# Matching a required effective electron mass within a set of crystals of three elements

The task is to pick out, from 10 crystals of three elements, a crystal whose effective electron mass is 0.421 mₑ within 0.020 mₑ. Candidates are run one after another with PBEsol in VASP 6.6.1. Previously calculated band gap per candidate:

| candidate | band gap (eV) |
|---|---|
| SrClF (P4/nmm) | 5.728 |
| Ba3SrCl8 (Pm-3m) | 5.034 |
| Zr2GeO6 (Immm) | 0.766 |
| Li3AgF4 (Im-3m) | 1.746 |
| Zn3HgSe4 (Pm) | 0.414 |
| Si5PbN8 (R-3m) | 0.949 |
| ZrSn2N4 (R3m) | 0.984 |
| Cs3ZnCl5 (I4/mcm) | 4.377 |
| Bi2SO2 (I4/mmm) | 0.772 |
| Ba2PbO4 (Pbam) | 1.196 |

In earlier results for crystals of three elements, a larger effective electron mass was mostly found together with a larger band gap. This steers the choice.

Started with Bi2SO2. Its effective electron mass comes out at 0.184 mₑ. The value is too low, so the next pick has a larger band gap. Cs3ZnCl5, with 4.377 eV, gives 0.419 mₑ. This is the crystal sought (target 0.421 mₑ). Search stopped after two runs.